This workflow searches for the pressure that brings the density of LuNbO4 (P-4m2) to 8.658 g/cm³ (tolerance 0.030 g/cm³). Each run is a PBEsol calculation in GPAW. Only the settings 0, 4, 8, 12 and 16 GPa are available for runs in this workflow.

At 0 GPa, the initial run yields 8.327 g/cm³. At this point the result is too low. It is known that pressure raises the density, so the search moves to 8 GPa, obtaining 8.663 g/cm³. As this falls within the tolerance, the search is complete after two runs. By interpolation, the setting giving exactly 8.658 g/cm³ is about 7.88 GPa.